Here 10 crystals of space group F-43m are screened for a density of 3.45 g/cm³, within 0.20 g/cm³. The density of each candidate is computed separately with SevenNet-0 in SevenNet 0.13.0.

The following table lists the mean atomic mass, which is known for every candidate.

| candidate | mean atomic mass (u) |
|---|---|
| ZrHfMo4 | 109 |
| MnCr4FeS8 | 41 |
| BaSrDyTaO6 | 66 |
| ScHfCo4 | 77 |
| NaLaHfSnO6 | 56 |
| ScZrCo4 | 62 |
| V4AlS8 | 37 |
| VAlFeCo | 48 |
| TaMnAlPt | 114 |
| ScTiCo4 | 55 |

Among crystals of space group F-43m, a higher mean atomic mass mostly goes with a higher density, as earlier results show. The search uses this to choose the next candidate. The first candidate is ScZrCo4. Its density comes out as 7.58 g/cm³. Since the result is too high, V4AlS8 is chosen next for its lower mean atomic mass of 37 u. It yields 3.53 g/cm³. The result meets the target of 3.45 g/cm³ within the tolerance. This crystal is the one sought, and the search ends after two runs.